### Crystals of space group R-3m: selection by mean nearest-neighbour distance

Among 13 crystals of space group R-3m, a crystal is sought whose mean nearest-neighbour distance is 2.9283 Å, within 0.0300 Å. Each candidate is calculated in turn with rev-vdW-DF2, using VASP.

Known values of the mean atomic mass for the candidates are as follows.

| candidate | mean atomic mass (u) |
|---|---|
| GeSb2Te2S2 | 91 |
| Cd2TeSe | 108 |
| MnS2 | 40 |
| Pb3P2O8 | 62 |
| GeAs2Te2S2 | 77 |
| InPbTe | 150 |
| Sb4Te5Se | 120 |
| AuO2 | 76 |
| GeSe2 | 77 |
| AlSiTe | 61 |
| Zn4P3 | 51 |
| GeBi2Te2S2 | 116 |
| ZrO2 | 41 |

The choice is guided by earlier results for crystals of space group R-3m: in these, a higher mean atomic mass mostly accompanies a larger mean nearest-neighbour distance.

The search begins with GeSb2Te2S2. Its mean nearest-neighbour distance is calculated as 2.8610 Å.

As the value is below the target, Cd2TeSe is tried next, having a higher mean atomic mass (108 u). It yields 2.9121 Å.

This crystal fulfils the requirement. No further candidates are examined.